For Zn3CdS4 (P3m1), the biaxial strain in the (10-10) plane is sought at which the volume per atom comes to 21.018 Å³, with a tolerance of 0.030 Å³. The runs are r2SCAN+D4 calculations performed in the unnamed plane-wave code. Within the present scheme, calculations are possible exclusively at -0.75, 0, +0.75 and +1.5 %.

The search begins at 0 %, where the value is 20.697 Å³. The current value is too low. It is known that stretching a crystal usually gives it more volume. The search therefore moves to +1.5 %, which yields 21.036 Å³. With this result inside the tolerance, the search ends.